The task is to find the share of Ti replaced by Hf at which Ti3VO8 (C2/m) has a Debye temperature of 703 K. A deviation of 10 K is allowed. Each run is a calculation with SevenNet-l3i5, done in SevenNet 0.13.0. The runs can be done at 0, 33.3, 66.7 and 100 %. No other settings are possible.

The first run is at 66.7 %. It gives 530 K. We are too low, but one run cannot show the way. The next run is at 0 %. It gives 704 K. This is within the tolerance, so the search ends.